This search targets a lattice parameter a of 7.57 Å (within 0.03 Å) for Al3Ga4InAs8 (Pm) by varying the share of As replaced by Sb. All runs use PBEsol in the unnamed code. Calculations were feasible at 0, 12.5, 50, 75 and 100 % and at no other setting.

A first calculation at 0 % results in 7.00 Å. My first result, obtained at one limit of the settings, was below the target. With only one direction left to explore, I ran 50 % next and obtained 7.29 Å.

Drawing a straight line through the two most recent results, I place the target at about 98 %. The calculation at 100 %, the closest setting available, yields 7.56 Å. This is close enough to 7.57 Å to meet the tolerance, and I stopped there.